# Finding a target elastic constant C12 within crystals that contain oxygen

Here I try to find, out of 11 crystals that contain oxygen, one whose elastic constant C12 is 38.3 GPa within 6.0 GPa. Each candidate is calculated separately with HSE06 in the unnamed plane-wave code. Earlier calculations provide the volume per atom for each candidate, as follows.

```
candidate  structure  volume per atom (Å³)
Y3GaO          Pm-3m                20.563
TiO2          rutile                10.297
La3YO          Pm-3m                28.060
Lu3MgO         Pm-3m                21.063
HfZn2SiO6         R3                 9.961
AlGaAg2O4       R-3m                11.531
BaSr3Sb2O       I4mm                31.996
ZnSnO3           R3c                11.222
YCuO2           R-3m                15.329
BaO        NiAs type                20.422
SrMnWO6         P312                13.273
```

I chose candidates with this in mind: among crystals that contain oxygen, earlier results show that the elastic constant C12 is mostly lower where the volume per atom is larger. My first calculation is for TiO2 and gives 195.2 GPa. To bring the value down, I pick BaSr3Sb2O, with a larger volume per atom (31.996 Å³), and get 24.3 GPa. A linear estimate gives a volume per atom of about 30.218 Å³. The nearest remaining candidate is La3YO with 28.060 Å³, and its result is 41.4 GPa. This crystal meets the target of 38.3 GPa, which ends the search.